# The transverse speed of sound of crystals that contain phosphorus: finding a match to a target

One at a time, 9 crystals that contain phosphorus are calculated with MACE-MPA-0 in MACE 0.3.16 until one has a transverse speed of sound of 3.52 km/s, within 0.10 km/s.

Earlier calculations supply the following values of mean nearest-neighbour distance:

```
candidate   structure  mean nearest-neighbour distance (Å)
Al3PN2         Cmc2_1                               1.9987
In4As3P         I-42m                               2.6222
In3B2As3P2        R3m                               2.3048
GaP          wurtzite                               2.3864
Si3P4           P-43m                               2.2808
Mg2PCl          P-6m2                               2.5807
B6SbAsP4         C222                               2.0114
Mn2CoNiP2      Pmn2_1                               2.2469
B3AsP2             Cm                               1.9929
```

For crystals that contain phosphorus, earlier results link a larger mean nearest-neighbour distance to lower values of transverse speed of sound in most cases, which guides the choice of candidate.

1. The first candidate is GaP, with a transverse speed of sound of 3.25 km/s.
2. That is too low, so a crystal with a smaller mean nearest-neighbour distance comes next: In3B2As3P2, with 2.3048 Å. It gives 2.17 km/s.
3. In3B2As3P2 does not follow the rule of thumb: its result is further from the target. Other factors besides the mean nearest-neighbour distance play a part, and the search continues. Being too low, the last result points to a smaller mean nearest-neighbour distance. Al3PN2, with 1.9987 Å, is calculated next and gives 4.68 km/s.
4. The value is too high, so Mn2CoNiP2 is tried next for its larger mean nearest-neighbour distance of 2.2469 Å. It gives 3.58 km/s.

Being close enough to 3.52 km/s, this crystal ends the search.